### Zr3HfNb2N6 (P3m1): biaxial strain in the (0001) plane needed for a given in-plane stress

Looking for the biaxial strain in the (0001) plane that gives Zr3HfNb2N6 (P3m1) an in-plane stress of -3.888 GPa (within 0.400 GPa). Using PET-OMat-S in UPET. We can compute at -1, -0.5, +0.5 and +1 % and at no other settings.

At +1 % the value is 3.421 GPa. Value too high at this point. More stretching needs more tensile stress, so we try -0.5 % next. The run gives -1.798 GPa. From a straight line through the last two results: about -1.10 %. Nearest setting, -1 %, gives -3.662 GPa. -1 % works. Value -3.662 GPa, on target. Three runs in all.

Here are the runs in the order they were done.

| strain (%) | in-plane stress (GPa) |
|---|---|
| 1 | 3.421 |
| -0.5 | -1.798 |
| -1 | -3.662 |